Identification of a crystal with a given maximum zone-centre phonon frequency without LO shift among crystals that contain silver

The question is which of 13 crystals that contain silver has a maximum zone-centre phonon frequency without LO shift of 176.2 cm⁻¹, within 7.0 cm⁻¹. The maximum zone-centre phonon frequency without LO shift is calculated for one candidate at a time with PBE+D3(BJ) in CP2K.

The mean nearest-neighbour distance of each candidate is known from earlier calculations and is listed in the following table.

| candidate | structure | mean nearest-neighbour distance (Å) |
|---|---|---|
| Ag2SnPbSe4 | I-4 | 2.654 |
| Cs2InAgBr6 | Fm-3m | 2.968 |
| CaAgAs | P-62m | 2.809 |
| LiAg2 | P6/mmm | 2.698 |
| Cs2InAgI6 | Fm-3m | 3.210 |
| Ag2Se | I4/mmm | 2.741 |
| Ba2AgSb | Heusler | 3.567 |
| LiAgO | half-Heusler | 2.305 |
| Ag2Hg | P6/mmm | 2.788 |
| InAgS2 | R-3m | 2.679 |
| Ag2HgBi | F-43m | 3.062 |
| Ag3Au | Cu3Au type | 2.879 |
| In3Ag2 | P-3m1 | 2.872 |

Among crystals that contain silver, a larger mean nearest-neighbour distance has mostly gone with a lower maximum zone-centre phonon frequency without LO shift in earlier results, and the choice is made accordingly.

Starting with CaAgAs, one obtains 244.2 cm⁻¹. Since the value is too high, the search moves to a larger mean nearest-neighbour distance and takes Ag2HgBi (3.062 Å), which yields 82.8 cm⁻¹. By a linear estimate, the target corresponds to a mean nearest-neighbour distance of about 2.916 Å. The candidate nearest to this, Ag3Au at 2.879 Å, yields 178.9 cm⁻¹. Since this crystal matches the target of 176.2 cm⁻¹, the search concludes with it.